The density of Ca5Se4O (I4/mmm) depends on the pressure. We look for the pressure that gives 4.05 g/cm³, within 0.02 g/cm³. For this we run PBEsol calculations in VASP. The runs are limited to 0, 2, 4 and 8 GPa.

The first setting tried is 0 GPa. It yields 3.79 g/cm³. The last result was too low. The next step follows from the fact that pressure raises the density. We therefore try 4 GPa. The run gives 4.04 g/cm³. This value is close enough to the target. No further runs are needed.